Our goal here is a volume per atom of 21.76 Å³ for AlGaAsP (Pmm2), within 0.04 Å³. We vary the biaxial strain in the (100) plane and calculate each setting with PBEsol in VASP. Here the calculations cover 0, +0.75, +1.5 and +2.25 % and no other settings.

We start at 0 % and get 21.51 Å³. Right now we are too low. Here the physics helps: stretching a crystal usually gives it more volume. That points us to +1.5 %, which gives 21.98 Å³. Fitting a straight line to the last two results, we land at roughly +0.80 %. The closest setting is +0.75 %, and there we get 21.74 Å³. We now hit 21.76 Å³ within the tolerance, which finishes the search after three runs.

This table collects the runs described above, in the order we did them.

\begin{tabular}{lr}
\hline
strain (\%) & volume per atom (Å³) \\
\hline
0 & 21.51 \\
1.5 & 21.98 \\
0.75 & 21.74 \\
\hline
\end{tabular}